We search 10 crystals of space group P6_3/mmc that contain carbon for an elastic constant C33 of 497.55 GPa within 10.00 GPa, running PET-OMat-S in UPET for one candidate after another.

Earlier calculations give the following values of mean nearest-neighbour distance for the candidates.

| candidate | mean nearest-neighbour distance (Å) |
|---|---|
| Fe3GeC2 | 2.0256 |
| ScWC2 | 2.2104 |
| Hf2ZnC | 2.4457 |
| AlMo4C3 | 2.2111 |
| HfNb2C | 2.4403 |
| Zr2AgC | 2.4906 |
| CrMoC2 | 2.0929 |
| ScMoC2 | 2.2022 |
| ScIn3C3 | 2.2925 |
| TaW2C2 | 2.1454 |

Earlier results for crystals of space group P6_3/mmc that contain carbon show that those with a larger mean nearest-neighbour distance mostly have a lower elastic constant C33. This guides the choice of the next candidate. Starting with Zr2AgC, we obtain an elastic constant C33 of 162.92 GPa. Below the target, so the search turns to a smaller mean nearest-neighbour distance. ScWC2, at 2.2104 Å, yields 392.26 GPa. A straight line through the two latest results suggests a mean nearest-neighbour distance of about 2.0818 Å. The next run is for CrMoC2, at 2.0929 Å, and gives 769.59 GPa. From a linear estimate, the target lies at a mean nearest-neighbour distance of about 2.1776 Å. Among the candidates left, ScMoC2 is closest with 2.2022 Å, giving 348.01 GPa. A straight line through the last two results puts the target at a mean nearest-neighbour distance of about 2.1634 Å. Of the remaining candidates, TaW2C2 comes nearest (2.1454 Å) and gives 492.42 GPa. This crystal matches the target of 497.55 GPa, and the search ends after five runs.